Search among films that contain nickel by density of states near the Fermi level

Using Quantum ESPRESSO and PBE, the density of states near the Fermi level of 16 films that contain nickel is calculated one candidate at a time until a value of 0.972 states/eV per atom within 0.040 states/eV per atom is found.

Earlier calculations give the mean nearest-neighbour distance of every candidate, as listed in the following table.

| candidate | crystal structure | film | mean nearest-neighbour distance (Å) |
|---|---|---|---|
| TaAl2Ni(100) | I-4m2 | 7.6 Å | 2.536 |
| Fe4Ni(010) | Fmmm | 6.0 Å | 2.450 |
| ScNi2Si2(100) | I4/mmm | 7.6 Å | 2.355 |
| Fe2Ni3(001) | Immm | 6.3 Å | 2.445 |
| Ni2Cu3(001) | – | 13 Å, Ni at the surface | 2.464 |
| MnGaNiAg(110) | P4mm | 4.0 Å | 2.530 |
| NiMo(101) | P4/nmm | 10.9 Å | 2.511 |
| CoNi2Si6(001) | Immm | 17.1 Å | 2.316 |
| Ni3TeS2(001) | – | 14 Å, Te at the surface | 2.339 |
| Al5Ni2Cu3(110) | P4/mmm | 8.3 Å | 2.504 |
| NiRu(101) | P4/mmm | 4.2 Å | 2.477 |
| NiB(001) | Cmcm | 10.4 Å | 1.939 |
| NiPtSiGe(010) | P2_1/m | 7.2 Å | 2.331 |
| NiSi(100) | Pnma | 10.4 Å | 2.285 |
| Ta4NiRu(100) | I422 | 6.3 Å | 2.564 |
| Fe2CoNi(110) | P4/mmm | 6.2 Å | 2.412 |

For films that contain nickel, earlier results indicate that the density of states near the Fermi level is mostly higher where the mean nearest-neighbour distance is larger. Candidates are chosen accordingly.

1. The density of states near the Fermi level of Fe2CoNi(110), taken first, comes out as 0.888 states/eV per atom.
2. A larger mean nearest-neighbour distance is sought because the last value is too low. The candidate Fe4Ni(010) (2.450 Å) is taken and gives 0.949 states/eV per atom.

The target of 0.972 states/eV per atom is met, so this is the crystal that was looked for.